## Screening films with (010) faces for a chosen ionisation energy

The question is which of 9 films with (010) faces has an ionisation energy of 4.1 eV within 0.1 eV. To answer it, we calculate the ionisation energy with PBEsol in GPAW 26.7.0, taking the candidates one by one. All crystal structures had first been relaxed with r2SCAN, and the calculations were then carried out on those structures.

Each candidate's band gap is already available from earlier calculations, and the table below sets these values out.

```
candidate        crystal structure              film  band gap (eV)
SiGeO4(010)                     Pc            21.2 Å            3.2
ZrHfTi2O8(010)                Imm2            10.1 Å            1.8
HfTiO4(010)               P2_12_12            10.1 Å            2.7
Al2Ga2AsP3(010)                 Cm             7.9 Å            1.3
Pb3Se2S(010)                  Immm            12.1 Å            1.1
Si5Sn(010)                    Imm2  11.9 Å, H-capped            0.6
PbSO3(010)                  P2_1/m             8.0 Å            2.3
CaH2(010)                     Pnma             7.1 Å            3.0
GaIn3P4(010)                    Cm             4.1 Å            2.0
```

Since earlier results for films with (010) faces mostly pair a larger band gap with a higher ionisation energy, we can use the band gap to steer the search among these candidates.

1. Our first choice is SiGeO4(010), for which we obtain 7.7 eV.
2. Since the result is too high, Si5Sn(010) comes next. Its band gap of 0.6 eV is smaller. The calculation gives 4.2 eV.

Since this is within the tolerance of the target, this crystal is the one we were looking for.